## Finding the biaxial strain in the (010) plane that gives Zr2ZnNiGe2 (Immm) a chosen density

For Zr2ZnNiGe2 (Immm), we look for the biaxial strain in the (010) plane at which the density comes to 8.03 g/cm³, within 0.01 g/cm³. Each run is a calculation with PBEsol in VASP. Calculations are available only at the following settings: -2.4, -1.6, -0.8 and 0 %.

The first run, at −0.8 %, gives 7.87 g/cm³. The value so far is too low. Since stretching a crystal usually lowers its density, the next setting should lie on the side this indicates, so we try −1.6 %. It gives 7.95 g/cm³. A straight line through the last two runs reaches the target at about −2.40 %. The nearest available setting is −2.4 %, which gives 8.03 g/cm³. This is within the tolerance of the target, so the search ends here.